# Search among crystals of space group P-3m1 that contain copper for a chosen density

EAM calculations in LAMMPS are used to find, among 10 crystals of space group P-3m1 that contain copper, one with a density of 4.627 g/cm³. A result within 0.200 g/cm³ counts as a match. Candidates are calculated one by one. For all candidates, the mean atomic mass is known in advance. It is listed here.

| candidate | mean atomic mass (u) |
|---|---|
| Cu2Pd | 77.84 |
| NiCu | 61.12 |
| CoCuPd | 76.30 |
| AlCu3 | 54.41 |
| CoCu | 61.24 |
| Cu9Au2Pt | 96.74 |
| Ni2Cu | 60.31 |
| NiCu2Ag | 73.41 |
| Al2Cu | 39.17 |
| Cu5Pt | 85.47 |

Earlier results for crystals of space group P-3m1 that contain copper show that a higher mean atomic mass mostly goes with a higher density. This guides the choice of candidates.

1. First candidate: Cu2Pd, with a density of 9.874 g/cm³.
2. The result is above the target. The next candidate should have a lower mean atomic mass. Al2Cu, at 39.17 u, gives 4.720 g/cm³.

This crystal is the match. The search took two runs.